Crystals of four elements: a search by transverse speed of sound

We look for a crystal with a transverse speed of sound of 3.71 km/s, allowing 0.06 km/s. There are 10 candidates, all crystals of four elements. The calculations use PET-OMAD-S in UPET, one candidate at a time. Each candidate has a known mean nearest-neighbour distance from earlier calculations. See the table.

| candidate | mean nearest-neighbour distance (Å) |
|---|---|
| Al2In2As3P (Pmm2) | 2.47 |
| ZrTiTa2N4 (Pmm2) | 2.17 |
| AlSnBrN2 (I-4m2) | 2.03 |
| Cs2Cu2Br3Cl3 (Fmm2) | 2.53 |
| CsK2La3S6 (C2/m) | 2.97 |
| BaAlGeH (P3m1) | 2.15 |
| MgCdTeSe (P4/mmm) | 2.89 |
| TaNbWC3 (I4mm) | 2.18 |
| Ti2VMoN2 (Imm2) | 1.98 |
| Hf4Ti2CN5 (P-3m1) | 2.20 |

Among crystals of four elements, earlier results link mean nearest-neighbour distance and transverse speed of sound. A larger mean nearest-neighbour distance mostly means a lower transverse speed of sound. We pick candidates on that basis.

The first candidate is CsK2La3S6. Its transverse speed of sound comes out as 2.22 km/s.

The value is too low. A smaller mean nearest-neighbour distance should help, so we try Hf4Ti2CN5 (2.20 Å). It gives 3.56 km/s.

From the last two results, a straight line points to a mean nearest-neighbour distance near 2.11 Å. BaAlGeH is nearest among the rest, at 2.15 Å. It gives 2.73 km/s.

This is further from the target, not closer. So the mean nearest-neighbour distance is not the only factor. We go on with the search after BaAlGeH. Since the result is too low, the search turns to Ti2VMoN2, whose mean nearest-neighbour distance is smaller at 1.98 Å. Its result is 3.75 km/s.

This crystal fits. The search stops here.